Among 11 crystals that contain bromine, I looked for one with a band gap of 1.676 eV (within 0.100 eV), calculating candidates one by one with HSEsol in VASP. The crystal structures had been relaxed with r2SCAN before these calculations.

Below, the candidates are listed with their mean atomic mass, known in advance.

| candidate | structure | mean atomic mass (u) |
|---|---|---|
| AgBr | rock salt | 93.89 |
| CsSnBr3 | cubic perovskite | 98.27 |
| CsSnI2Br | P4/mmm | 117.06 |
| Cs2SnPbBr6 | I4/mmm | 107.12 |
| CsCu2Br3 | Cmcm | 83.29 |
| Pt2BrN | P-4m2 | 121.02 |
| TlCu2Br3 | Cmcm | 95.20 |
| CsPbBr3 | Pnma | 115.96 |
| CuAg3Br4 | Pm-3m | 88.35 |
| CuBr | rock salt | 71.72 |
| MnH4Br2O2 | C2/m | 27.86 |

For crystals that contain bromine, previous results indicate that the mean atomic mass and the band gap tend to move in opposite directions: where the mean atomic mass is higher, the band gap is mostly smaller. This informs the order of candidates.

1. The calculation for CsCu2Br3, the first candidate, gives 2.955 eV.
2. The value is too high. Moving to a higher mean atomic mass, the next candidate was Cs2SnPbBr6, with 107.12 u, and it gave 1.518 eV.
3. Draw a straight line through the last two points. It reaches the target at a mean atomic mass of roughly 104.50 u. CsSnBr3, at 98.27 u, is the closest match left. It gives 1.029 eV.
4. For CsSnBr3, the outcome departed from the target instead of approaching it, indicating that the mean atomic mass is only a rough guide. Since the result is below the target, I chose a crystal with a lower mean atomic mass, namely CuAg3Br4 (88.35 u), which gave 1.676 eV.

The result agrees with 1.676 eV, which identifies this crystal as the one sought.